Elemental crystals: identification of a crystal with a specified Drude plasma energy

Among 14 elemental crystals, a crystal with a Drude plasma energy of 6.7 eV, within 0.2 eV, was sought. The Drude plasma energy was calculated for one candidate at a time with PBE in VASP 6.6.1.

The Fermi velocity of each candidate, taken from earlier calculations, is listed below.

| candidate | mean Fermi velocity (×10⁵ m/s) |
|---|---|
| Li (bcc) | 8.4 |
| Os (hcp) | 7.7 |
| Co (fcc) | 3.7 |
| Co (bcc) | 3.2 |
| Tl (hcp) | 10.4 |
| V (bcc) | 3.9 |
| Au (I4/mmm) | 13.3 |
| Na (C2/m) | 10.1 |
| Sn (I4_1/amd) | 12.4 |
| Pb (fcc) | 13.6 |
| La (fcc) | 3.9 |
| Sn (bcc) | 14.2 |
| In (R-3m) | 11.7 |
| Rb (bcc) | 7.3 |

Earlier results for elemental crystals show that those with a higher Fermi velocity mostly have a higher Drude plasma energy. This trend guided the choice of candidates.

The search starts with Pb, which gives 8.9 eV.

Too high. Moving to a lower Fermi velocity, the next candidate is Li (8.4 ×10⁵ m/s), which yields 6.7 eV.

With this result within the tolerance, the search is complete. It required two runs.